For Ba2TiSnO6 (Pmm2), the biaxial strain in the (100) plane giving a band gap of 1.833 eV, with a tolerance of 0.030 eV, was searched for. The calculations were carried out at the PBE level using VASP. No runs can be carried out except at -2.4, -1.2, 0, +1.2 and +2.4 %.

Initially, 0 % was used, and 1.665 eV was obtained. The first value lies below the target. To establish which way to proceed, a second run was carried out at -1.2 %. The result was 1.841 eV.

The tolerance is met, and the search is concluded with two runs in total. An exact value of 1.833 eV would, by interpolation between the runs, correspond to about -1.15 %.